**Finding the right biaxial strain in the (100) plane for a chosen density in Si3GeO8 (C2/m)**

We look for the biaxial strain in the (100) plane that gives Si3GeO8 (C2/m) a density of 4.758 g/cm³, within 0.005 g/cm³. Each run is a PBEsol calculation in VASP. Runs were possible at a fixed set of settings only. These were -1, -0.5, 0, +0.5 and +1 %.

The search begins at 0 %, with a result of 4.786 g/cm³. It is known that stretching a crystal usually lowers its density. With the value too high, the search turns to +0.5 %. The result there is 4.761 g/cm³. The target is reached, and the search ends after two runs.